To find a crystal among 13 films that contain titanium whose work function is 3.77 eV, within 0.08 eV, we run r2SCAN calculations in the unnamed code for one candidate at a time.

For each candidate the mean nearest-neighbour distance is already known from earlier calculations. These values are collected below.

```
candidate         crystal structure                     film  mean nearest-neighbour distance (Å)
Hf2TiC3(110)                 I4/mmm                    6.8 Å                               2.1964
Zr3TiN2(010)                   Amm2                   15.4 Å                               2.1770
Ti3CN2(100)                    C2/m                    9.0 Å                               2.0417
Ti2Mo5(001)                    C2/m                   13.9 Å                               2.6172
Ti2O(10-11)                       –  11 Å, Ti at the surface                               2.0915
TiNbSi4(010)                   Amm2                    7.0 Å                               2.4598
Ti3CoPd2Ge3(010)               Amm2                    5.7 Å                               2.5154
ZrTiSi2(010)                 Pmn2_1                    6.8 Å                               2.4911
HfTiMo2Si4(100)                C2/m                   18.8 Å                               2.4959
Ti2TaBi(110)                 P4/mmm                    9.8 Å                               2.7873
TiTa4Mo5(110)                P4/mmm                    6.8 Å                               2.7384
ZrHfTiN3(11-20)                P3m1                    4.7 Å                               2.1251
LiTiO2(100)                I4_1/amd                    8.1 Å                               1.9771
```

Since earlier results for films that contain titanium show that a larger mean nearest-neighbour distance mostly goes with a larger work function, this trend serves as a guide in the search.

1. We begin with Ti2TaBi(110), which gives 4.22 eV.
2. Being above the target, this points to a smaller mean nearest-neighbour distance, so we try Ti2Mo5(001) at 2.6172 Å. It yields 3.79 eV.

This is the crystal that was sought, so the search ends here.